# Biaxial strain in the (001) plane as a control parameter for the strain normal to the plane of SrTi2PbO6 (P4/mmm)

The aim was to identify the biaxial strain in the (001) plane at which SrTi2PbO6 (P4/mmm) has a strain normal to the plane of 0.8 %, within 0.2 %. To this end, r2SCAN calculations were carried out with the unnamed code. The available settings are restricted to -2.4, -1.2, +1.2 and +2.4 %.

At -2.4 %, a value of 1.9 % was obtained. The value obtained so far was too high. Since a crystal that is stretched in a plane usually gets thinner across it, the search moved to +1.2 %, which gave -0.8 %. The target is reached at about -0.9 % according to a straight line through the last two results. At -1.2 %, the closest available setting, 0.9 % was found. The deviation from the target of 0.8 % is smaller than the tolerance, and the search was stopped at this point.